# Finding the strain along [111] under uniaxial stress at which MgSe (rock salt) reaches a target minimum direct gap

The task is to find the strain along [111] under uniaxial stress at which MgSe (rock salt) has a minimum direct gap of 2.358 eV, to within 0.008 eV. Calculations with PBEsol, performed in Quantum ESPRESSO 7.5, provide the answer. Only the settings -3, -2, -1 and 0 % can be used in the calculations.

We begin at 0 % and obtain 2.520 eV. An initial value above the target, obtained at the limit of the range, left settings on only one side to try. Next was −1 %: 2.474 eV. A straight line through the last two runs reaches the target at about −3.5 %. The nearest available setting is −3 %, which gives 2.360 eV. This result lies within the tolerance of the target, and the search ends here.

For reference, the following table summarises every run in the sequence in which it was performed.

```
strain (%),minimum direct gap (eV)
0,2.520
-1,2.474
-3,2.360
```